Finding a crystal with a given bulk modulus among crystals that contain palladium

This record follows a search through 11 crystals that contain palladium for a bulk modulus of 53.4 GPa, within 6.0 GPa. Each candidate is calculated in turn with MACE-MPA-0, using MACE.

For each candidate, the formation energy from earlier calculations is as follows.

<table>
<tr><th>candidate</th><th>structure</th><th>formation energy (eV/atom)</th></tr>
<tr><td>Mn2Ni4PdPt</td><td>Pmmm</td><td>−0.18</td></tr>
<tr><td>BaCoPdAs2</td><td>I-4m2</td><td>−0.62</td></tr>
<tr><td>Co3PdSi2Ge2</td><td>Pm</td><td>−0.38</td></tr>
<tr><td>ZnCo3Ni3Pd</td><td>P4mm</td><td>−0.03</td></tr>
<tr><td>CoCuPd</td><td>P-3m1</td><td>0.11</td></tr>
<tr><td>Co3PdSi4</td><td>R3</td><td>−0.51</td></tr>
<tr><td>NiPd3Ge4</td><td>Pm</td><td>−0.40</td></tr>
<tr><td>Pd3Rh5Mo</td><td>Imm2</td><td>−0.05</td></tr>
<tr><td>FePdIr6</td><td>P4/mmm</td><td>0.05</td></tr>
<tr><td>CaCoPdAs2</td><td>I-4m2</td><td>−0.60</td></tr>
<tr><td>NiPd2RuGe2</td><td>P-4m2</td><td>−0.34</td></tr>
</table>

Earlier results for crystals that contain palladium show that those with a higher formation energy mostly have a higher bulk modulus. This guides the choice of the next candidate.

The search begins with Co3PdSi2Ge2, and the result is 163.3 GPa.

Since the result exceeds the target, the next choice is BaCoPdAs2, whose formation energy of −0.62 eV/atom is lower. It yields 54.4 GPa.

This crystal is the one the search was for. It took two runs to find it.